**Fermi velocity of Nb (bcc) versus pressure: search for a target value**

The Fermi velocity of Nb (bcc) should reach 5.958 ×10⁵ m/s, within 0.010 ×10⁵ m/s. The pressure needed for this is found by WC calculations in PySCF. The underlying structures come from a prior relaxation with PBEsol. The available settings are limited to 0, 3, 6, 9 and 12 GPa.

We start at 0 GPa and obtain 5.764 ×10⁵ m/s. With the value of the first run too low at the extreme setting, the search can proceed in one direction only. It continues with 3 GPa, giving 5.845 ×10⁵ m/s. A straight line through the last two runs reaches the target at about 7.2 GPa. The nearest available setting, 6 GPa, gives 5.920 ×10⁵ m/s. The direction was right, the step too short. A run further on, at 12 GPa, gives 6.055 ×10⁵ m/s. A linear estimate from the last two runs gives about 7.7 GPa. The closest setting available is 9 GPa, which yields 5.990 ×10⁵ m/s. None of the available settings meets the target. The results for 6 GPa and 9 GPa, which are neighbours, enclose 5.958 ×10⁵ m/s but both lie outside the tolerance. Of the two, 9 GPa is closer, with 5.990 ×10⁵ m/s. Linear interpolation gives an estimate of about 7.6 GPa.